# Si2GeN4 (Pm): the pressure required for a given lattice parameter b

The question was at which pressure the lattice parameter b of Si2GeN4 (Pm) reaches 2.9586 Å, within 0.0030 Å. It was answered by calculations with PBEsol in GPAW 26.7.0. The settings at which runs are possible are limited to 0, 5, 10 and 15 GPa.

The search was started at 0 GPa, where 2.9784 Å was obtained. It is known that pressure usually shortens the lattice parameters. With the current value too high, the search was therefore moved to 5 GPa, where 2.9592 Å was found. That meets the target: at 5 GPa, a value of 2.9592 Å was obtained, after two runs in total.